**Finding the biaxial strain in the (0001) plane that gives MgZn7S8 (P3m1) a chosen band gap**

We seek the biaxial strain in the (0001) plane at which MgZn7S8 (P3m1) has a band gap of 1.94 eV, to within 0.01 eV, and we use PBE in VASP to find it. The setting must come from the list 0, +1, +2 and +3 %, as these are the only values at which a run is possible.

At +1 %, the starting point, the calculation yields 2.14 eV. We are above the target but cannot yet tell which way to move, so we calculate at +2 % as well. This gives 2.04 eV. A straight line through the last two runs reaches the target at about +3.0 %. The nearest available setting is +3 %, and it gives 1.94 eV. Here the result reaches the target of 1.94 eV within the tolerance, and the search ends.